The question is at which biaxial strain in the (001) plane the band gap of KTaO3 (cubic perovskite) reaches 2.626 eV, within 0.005 eV. Calculations with rSCAN in VASP answer it. Runs are available only at -2, -1, 0, +1 and +2 %.

At +1 %, the first run gives 2.517 eV.
The value is below the target. The direction is not yet known. A second run at 0 % gives 2.588 eV.
The last two runs, joined by a straight line, point to about -0.5 %. The next run is at -1 %, the nearest setting. It gives 2.615 eV.
The last step went the right way but not far enough. The next run is at -2 %. It gives 2.639 eV.
The search ends without a match. The target of 2.626 eV falls between the results for -2 % and -1 %. These are adjacent settings. Neither is within the tolerance. -1 % comes closest, at 2.615 eV. Interpolating linearly gives about -1.5 %.